At what pressure does the lattice parameter c of Si2Ge5C3 (Cm) reach 4.584 Å, within 0.010 Å? Calculations with r2SCAN in VASP 6.6.1 are used to answer this. Calculations are available only at 0, 4, 8 and 12 GPa.

We start at 0 GPa, which gives 4.767 Å.

So far the value is too high. The next setting, 8 GPa, is chosen on the side indicated by the fact that pressure usually shortens the lattice parameters, and it gives 4.588 Å. The target value 4.584 Å is reached within the tolerance, which ends the search.